We search 8 crystals of three elements for a density of 11.878 g/cm³, allowing a tolerance of 0.200 g/cm³. Each candidate is treated individually with VASP 6.6.1 at the r2SCAN level. The mean atomic mass of each candidate, already known, is listed below.

| candidate | structure | mean atomic mass (u) |
|---|---|---|
| LuOF | R-3m | 70.0 |
| ScGaN2 | P3m1 | 35.7 |
| Mo3SiGe5 | C2 | 75.5 |
| K2BrCl | Cm | 48.4 |
| NbWSi2 | Pmc2_1 | 83.2 |
| HfMoN | I-4m2 | 96.1 |
| W2MoO9 | P-3m1 | 50.6 |
| ZnHgS2 | Pmc2_1 | 82.5 |

For crystals of three elements, prior data suggest that the mean atomic mass and the density rise together: a higher mean atomic mass mostly coincides with a higher density. This relation is used to guide the search. We begin with NbWSi2, for which the density comes out as 9.380 g/cm³. With the result too low, HfMoN is selected for its higher mean atomic mass (96.1 u). Its calculated value is 11.959 g/cm³. Its result meets the target of 11.878 g/cm³, so this is the crystal that was looked for.